Finding the biaxial strain in the (0001) plane at which NbS (NiAs type) reaches a target volume per atom

Target: a volume per atom of 15.992 Å³ for NbS (NiAs type), within 0.009 Å³. Setting to vary: biaxial strain in the (0001) plane. Each value is calculated with CHGNet 0.3.0 in the chgnet package. Only 0, +1, +2 and +3 % can be used as settings.

Starting at +2 % gives 15.913 Å³. We try +3 % next, because the value is too low and stretching a crystal usually gives it more volume. The run gives 15.995 Å³.

Result: +3 %, with 15.995 Å³. That meets the target. Runs used: two runs. Between the runs, an interpolation puts exactly 15.992 Å³ at about +2.96 %.